### Search over pressure for a wanted lattice parameter c of ZrAs (P6_3/mmc)

At which pressure does the lattice parameter c of ZrAs (P6_3/mmc) come to 12.81 Å, within 0.02 Å? Calculations with r2SCAN, run in the unnamed code, are used to settle this. Calculations are limited to a fixed set of settings, namely 0, 4, 8 and 16 GPa.

At 0 GPa, the starting point, the result is 12.90 Å. The value obtained so far is too high. Because pressure usually shortens the lattice parameters, the search moves to 8 GPa, which gives 12.72 Å.

Following a straight line through the previous two runs, the target should lie near 4.0 GPa. The nearest setting that can be used is 4 GPa, and it yields 12.80 Å. This result lies within the tolerance around the target of 12.81 Å, so the search stops here after three runs.

The following table gathers the runs from the preceding steps, kept in the order in which they were made.

| pressure (GPa) | c (Å) |
|---|---|
| 0 | 12.90 |
| 8 | 12.72 |
| 4 | 12.80 |